The task is to locate the biaxial strain in the (0001) plane for which the density of HfS2 (CdI2 type) equals 6.507 g/cm³, with a tolerance of 0.030 g/cm³. All runs use LDA in Quantum ESPRESSO. Runs can be carried out at -3, -1.5, 0, +1.5 and +3 %, and at no other settings.

Starting at +3 %, the calculation returns 6.204 g/cm³. Given that stretching a crystal usually lowers its density, and that the present value is too low, the setting +1.5 % follows. Its result is 6.351 g/cm³. From a straight line through the latest two points, the target is expected at about −0.1 %. The next run therefore uses 0 %, the closest available setting, and yields 6.507 g/cm³. In total three runs were needed, as this result falls within the tolerance.